### Choosing among crystals that contain tellurium by density of states near the Fermi level

This example searches among 8 crystals that contain tellurium. The goal is a density of states near the Fermi level of 0.990 states/eV per atom, within 0.030 states/eV per atom. Each run calculates one candidate with vdW-DF-cx in SIESTA. Before these calculations, the structures had been relaxed with r2SCAN+D3(BJ). We start from the mean atomic mass, which is known for all candidates:

| candidate | structure | mean atomic mass (u) |
|---|---|---|
| NbGaTe2Se2 | P-6m2 | 96.0 |
| NbTlTe2Se2 | P-6m2 | 118.4 |
| NbAlTe2Se2 | P-6m2 | 88.8 |
| TiTe2 | P6_3/mmc | 101.0 |
| YNbTe2Se2 | P-6m2 | 99.2 |
| Sb2Te | P-3m1 | 123.7 |
| ZrSnTe4 | P-3m1 | 120.1 |
| ScNbTe2Se2 | P-6m2 | 91.8 |

What do earlier results tell us? For crystals that contain tellurium, the density of states near the Fermi level is mostly lower when the mean atomic mass is higher. We pick candidates with this in mind.

For TiTe2, the first candidate, we get 0.523 states/eV per atom. The value falls short of the target. Next is ScNbTe2Se2, with a lower mean atomic mass, namely 91.8 u. The calculation gives 0.992 states/eV per atom. This is the crystal sought. We found it after two runs.